Among 13 crystals that contain aluminium, a crystal is sought whose band gap is 1.994 eV ± 0.200 eV. Candidates are calculated one by one with HSE06 in VASP 6.6.1. The geometries were taken from a prior relaxation with PBEsol. The following table gives the known mean atomic mass of all candidates.

| candidate | structure | mean atomic mass (u) |
|---|---|---|
| MgZnAl2Ga2O8 | Imm2 | 29.36 |
| AlAs | Pa-3 | 50.95 |
| AlF3 | R-3c | 20.99 |
| LaAlGa2O6 | R3 | 40.13 |
| Al5In2As7 | I-4m2 | 63.50 |
| SrHfAl2O6 | R32 | 41.61 |
| Al2SbAsP2 | P3m1 | 52.10 |
| AlAs | rock salt | 50.95 |
| AlInAsN3 | P2_1 | 43.12 |
| AlCuS2 | P6_3/mmc | 38.66 |
| LaScAl2O6 | Imm2 | 33.38 |
| BaZrAl2O6 | R32 | 37.85 |
| AlB3P4 | P-43m | 22.91 |

In earlier results for crystals that contain aluminium, the band gap mostly falls as the mean atomic mass rises: a higher mean atomic mass goes with a smaller band gap. The candidates are chosen accordingly. Calculation begins with SrHfAl2O6, which gives 5.277 eV. Since the value lies above the target, Al2SbAsP2 is chosen for its higher mean atomic mass of 52.10 u. It yields 0.000 eV. The value is below the target, which calls for a lower mean atomic mass. AlInAsN3, at 43.12 u, gives 2.129 eV. This is the crystal sought. The search is complete after three runs.